Goal for MnCoNi6 (Pmm2): find the strain along [001] under uniaxial stress at which its volume per atom reaches 10.671 Å³, within 0.005 Å³. We calculate this with PBEsol in VASP 6.6.1. The available settings are limited to -0.75, 0, +0.75 and +1.5 %, and the answer must be sought among these.

We started at +0.75 % and got 10.639 Å³. With the value too low and knowing that stretching a crystal usually gives it more volume, we step over to +1.5 %. That run gives 10.673 Å³. That matches 10.671 Å³ within the tolerance. Search finished. Interpolated between runs, exactly 10.671 Å³ would come at roughly +1.456 %.